The goal is an ionisation energy of 4.423 eV, to within 0.080 eV, among 11 films with (110) faces. Candidates are calculated one after another with HSE03 in VASP. Geometries come from an earlier relaxation with PBEsol. Earlier calculations give the following band gaps for the candidates.

| candidate | crystal structure | film | band gap (eV) |
|---|---|---|---|
| LiI(110) | – | 10 Å, Li at the surface | 4.31 |
| Sn2SeS(110) | – | 8 Å, S at the surface | 1.01 |
| In2SbAs(110) | – | 9 Å, Sb at the surface | 1.11 |
| MgZnO2(110) | P4/mmm | 4.2 Å | 2.54 |
| Li3Ag2I5(110) | – | 10 Å, Ag at the surface | 2.62 |
| ZrHfO4(110) | I4_1/a | 5.4 Å | 4.07 |
| ZnSnSb2(110) | I-42d | 8.9 Å | 0.38 |
| TiRhAs(110) | – | 8 Å, As at the surface | 0.44 |
| Ti2Rh2AsP(110) | – | 8 Å, P at the surface | 0.39 |
| Pb2TeS(110) | P4/mmm | 12.6 Å | 0.82 |
| InP(110) | – | 8 Å, P at the surface | 1.80 |

The band gap serves as a guide here, since earlier results for films with (110) faces show that a larger band gap mostly comes with a higher ionisation energy.

Starting with Li3Ag2I5(110), the ionisation energy comes out at 6.364 eV. Since that is too high, Ti2Rh2AsP(110), with a smaller band gap of 0.39 eV, is next. Result: 4.100 eV. A straight line through the last two results puts the target at a band gap of about 0.71 eV. Nearest among the rest is Pb2TeS(110) (0.82 eV), which gives 4.594 eV. From the last two results, a linear estimate puts the target near a band gap of 0.67 eV. The next candidate is therefore TiRhAs(110), with 0.44 eV. It gives 4.292 eV. No crystal was found. Judging by the results and the search rule, the band gap should lie between 0.44 eV and 0.82 eV, yet every remaining candidate falls outside this interval. Closest was TiRhAs(110), with 4.292 eV.